Among 11 crystals of space group Cm, a crystal is sought whose minimum optical phonon frequency is 52 cm⁻¹ ± 4 cm⁻¹. Candidates are calculated one by one with PET-OMAD-S in UPET.

The following table gives the known mean atomic mass of all candidates.

```
candidate	mean atomic mass (u)
Al2Ga2InSb5	92
Al3GaO6	25
Cu5AuSn4Bi2	117
TaSi3Ge2C2	54
YScB4N6	22
In5AsP2N2	74
InB7As3P5	36
Sn5Pb5Te4S6	117
HfTa2Nb2C5	79
Sr4IBr7	86
NbSi3Ge2C2	43
```

For crystals of space group Cm, earlier results indicate that the minimum optical phonon frequency is mostly lower where the mean atomic mass is higher. The search uses this as a guide.

1. Starting with Sr4IBr7, the calculated minimum optical phonon frequency is 12 cm⁻¹.
2. Since the value lies below the target, TaSi3Ge2C2 is chosen for its lower mean atomic mass of 54 u. It yields 70 cm⁻¹.
3. A straight line through the last two results puts the target at a mean atomic mass of about 64 u. Of the crystals left, In5AsP2N2 comes nearest, with 74 u, and gives 50 cm⁻¹.

With this result the crystal matches the target of 52 cm⁻¹ within the tolerance, and the search stops.